**Matching a wanted band gap within films that contain oxygen**

I searched 10 films that contain oxygen for a band gap of 2.19 eV, allowing 0.20 eV either way, calculating one candidate at a time with LDA in CP2K 2026.2.

Earlier calculations give the mean nearest-neighbour distance for all candidates. I list them below.

| candidate | crystal structure | film | mean nearest-neighbour distance (Å) |
|---|---|---|---|
| Si3S2O4(100) | – | 8 Å, S at the surface | 1.7151 |
| SiGeO4(100) | P-42_1m | 4.3 Å | 1.7249 |
| NaNO2(010) | Imm2 | 5.4 Å | 1.5081 |
| ScZnAlO4(11-20) | R3m | 6.5 Å | 1.8597 |
| YPO4(110) | I4_1/amd | 12.2 Å | 1.6586 |
| CdO(001) | rock salt | 21.2 Å | 2.3311 |
| KLaTi2O6(100) | I-42m | 10.9 Å | 1.9775 |
| Y2O3(11-20) | P-3m1 | 5.5 Å | 2.1542 |
| SnSiO4(010) | Cmmm | 9.7 Å | 1.8305 |
| Mn2As2O7(110) | C2/m | 10.4 Å | 1.7600 |

Among films that contain oxygen, the earlier calculations mostly pair a larger mean nearest-neighbour distance with a smaller band gap. I applied this rule only to films that contain oxygen when choosing the next candidate.

First I calculated ScZnAlO4(11-20) and got 2.66 eV. The value lies above the target, so I went on to KLaTi2O6(100), whose mean nearest-neighbour distance is larger (1.9775 Å). It gave 2.38 eV. Since this result is within the tolerance, I stopped here. This is the crystal the search was for.